For ScAl2In3N6 (P31m), the question is which strain along [11-20] under uniaxial stress yields a band gap of 1.162 eV, within 0.005 eV. The answer is sought through PBE calculations performed with Quantum ESPRESSO 7.5. The admissible settings are limited to -2.4, -1.6, -0.8 and 0 %.

At -2.4 %, the initial calculation yields 1.124 eV.
An extreme setting was used for the first run, and the resulting value fell short of the target. The remaining settings all lie on one side of it. Of these, -1.6 % came next and gave 1.159 eV.
The value is sufficiently close to the target of 1.162 eV, and the search is complete after two runs.